This memo describes a search for the strain along [001] under uniaxial stress at which BaSrHfTiO6 (Pmmm) has a volume per atom of 13.598 Å³, with a tolerance of 0.010 Å³. The calculations use MACE-MPA-0 in MACE. Only the following settings can be evaluated: -1.5, -0.75, 0, +0.75 and +1.5 %.

The search begins at +1.5 %, which gives 13.697 Å³.

The value so far is too high. Since stretching a crystal usually gives it more volume, the next run uses +0.75 %, which gives 13.645 Å³.

From a straight line through the previous two points, the target should be reached at roughly +0.07 %. The next run, at 0 %, gives 13.593 Å³.

This satisfies the tolerance, and the search is concluded.